**Finding the pressure that gives Ga3Sb2P (P3m1) a target volume per atom**

For Ga3Sb2P (P3m1) we ask which pressure gives a volume per atom of 26.89 Å³ within 0.10 Å³. The answer comes from a series of PET-OMat-S calculations carried out in UPET 0.3.1. Only 0, 1.5, 3 and 4.5 GPa can be chosen as settings for a run.

Our first calculation is at 4.5 GPa. It gives 24.92 Å³. So far the result is too low. We know that pressure lowers the volume per atom, and this tells us which side to move to. The next setting is 1.5 GPa, and it gives 26.13 Å³. Fitting a straight line through the last two results gives about -0.4 GPa. The next run is at 0 GPa, as close as we can get, and it gives 26.86 Å³. With this, we are within the tolerance of the target, and no further runs are needed.